This search looks for a maximum zone-centre phonon frequency without LO shift of 594.9 cm⁻¹, within 20.0 cm⁻¹, among 16 crystals that contain lead. Each candidate is calculated in turn with r2SCAN in the unnamed code. Previous calculations provide the mean nearest-neighbour distance for all candidates. The table below collects them.

| candidate | mean nearest-neighbour distance (Å) |
|---|---|
| ZrTiPb2O6 (Pmm2) | 2.0319 |
| Sn5PbTe6 (C2/m) | 3.1761 |
| CdPbO3 (R-3) | 2.1675 |
| CaTi2PbO6 (Pmm2) | 1.9599 |
| Si4Ge5Pb (I-4m2) | 2.4420 |
| LiPbP (P4_2/mmc) | 2.5521 |
| PbF2 (Pnma) | 2.4239 |
| ZnPbSe2 (Pmn2_1) | 2.5425 |
| HfTiPb2O6 (I4mm) | 2.0513 |
| Ba3Hf2PbO9 (P4/mmm) | 2.2665 |
| CaLiPb (P-6m2) | 3.0062 |
| LiPbBO4 (I-4) | 1.6283 |
| SiPb2O4 (I4/mmm) | 2.0245 |
| NiPbC (half-Heusler) | 2.4708 |
| SrTiSnPbO6 (Pmm2) | 2.0698 |
| Ge11Pb3 (R3m) | 2.5314 |

The choice of candidates follows a trend in earlier results for crystals that contain lead. There, a larger mean nearest-neighbour distance mostly comes with a lower maximum zone-centre phonon frequency without LO shift.

Our first candidate, CaLiPb, yields 337.1 cm⁻¹. The value lies below the target, so we move to a smaller mean nearest-neighbour distance. LiPbP has 2.5521 Å and gives 589.2 cm⁻¹. The target, 594.9 cm⁻¹, is thus met by this crystal. In total the search took two runs.